**Selecting from crystals of 5 elements by maximum zone-centre phonon frequency without LO shift**

A maximum zone-centre phonon frequency without LO shift of 600 cm⁻¹, within 20 cm⁻¹, is sought among 14 crystals of 5 elements, calculating the candidates one by one with PET-OMat-S in UPET.

For each candidate the mean nearest-neighbour distance is known from earlier calculations and appears in the following table.

| candidate | structure | mean nearest-neighbour distance (Å) |
|---|---|---|
| Hf2TaNbCN3 | P4mm | 2.1899 |
| ZrHf4TiSi2O16 | P-4m2 | 1.8216 |
| Zn2Hg2TeSeS2 | Pm | 2.4691 |
| AlGaNi2Cu2Ru2 | P4mm | 2.5091 |
| SrZrVPbO6 | F-43m | 2.1523 |
| Sc2NbVGa4Sb4 | C222 | 2.7959 |
| Mg4ZrSi2SnN8 | P1 | 1.8803 |
| GePbSb2TeSe4 | Cm | 2.7037 |
| SrMgZrVO6 | F-43m | 2.1241 |
| MgCdCu4Sn2S8 | P-42m | 2.3646 |
| Mg2BeCd2HgS6 | Pm | 2.3733 |
| CaLuScTe2Se2 | P2/m | 2.8183 |
| SrScMnFeO6 | R3 | 2.0245 |
| ZrTa2Nb2WN6 | P-6 | 2.0881 |

Among crystals of 5 elements, a larger mean nearest-neighbour distance has mostly come with a lower maximum zone-centre phonon frequency without LO shift in earlier results, which guides the selection.

For Sc2NbVGa4Sb4, the first candidate, the maximum zone-centre phonon frequency without LO shift comes out as 255 cm⁻¹.

This result is too low, so a crystal with a smaller mean nearest-neighbour distance is taken next: Mg2BeCd2HgS6, with a mean nearest-neighbour distance of 2.3733 Å. It gives 519 cm⁻¹.

Drawn through the last two results, a straight line meets the target at a mean nearest-neighbour distance of about 2.2436 Å. Nearest among those left is Hf2TaNbCN3, at 2.1899 Å. It yields 610 cm⁻¹.

The target of 600 cm⁻¹ is met by Hf2TaNbCN3, with 610 cm⁻¹.